# Finding the biaxial strain in the (0001) plane that gives Al3P2N (P3m1) the wanted in-plane stress

The target is an in-plane stress of 3.98 GPa for Al3P2N (P3m1), within 0.50 GPa, and the setting to be found is the biaxial strain in the (0001) plane. All runs use LDA in GPAW. The available settings are limited to -3, -1.5, +1.5 and +3 %, and no runs are possible between or beyond them.

At -1.5 %, the first calculation gives -3.22 GPa.

So far the result is too low. It is known that more stretching needs more tensile stress, and this points to +1.5 % as the next setting. That run gives 2.99 GPa.

The result moved toward the target but did not reach it. Continuing in the same direction, the run at +3 % gives 5.70 GPa.

The search ends without a setting inside the tolerance. Settings +1.5 % and +3 % are neighbours, and their results bracket 3.98 GPa without either falling within range. Of the two, +1.5 % comes closest with 2.99 GPa. Interpolating linearly between them puts the target at about +2.0 %.

The following table gives each run in turn, in the same order as the calculations were done.

| strain (%) | in-plane stress (GPa) |
|---|---|
| -1.5 | -3.22 |
| 1.5 | 2.99 |
| 3 | 5.70 |